Finding the biaxial strain in the (100) plane that gives La2CuRuSb4 (P-4m2) a target density

At which biaxial strain in the (100) plane does the density of La2CuRuSb4 (P-4m2) come to 7.678 g/cm³, within 0.008 g/cm³? To answer this, MACE-MPA-0 calculations are run in MACE at several settings. The set of settings for which runs can be carried out is fixed to -1, -0.5, 0, +0.5 and +1 %.

Starting at +0.5 %, the calculation returns 7.557 g/cm³. A result that is too low can be corrected with a known relation, namely that stretching a crystal usually lowers its density. Following it, the search continues at 0 %, which gives 7.598 g/cm³. A straight line through the last two runs reaches the target at about −0.98 %. The nearest available setting is −1 %, which gives 7.680 g/cm³. This value matches 7.678 g/cm³ within the tolerance, which ends the search.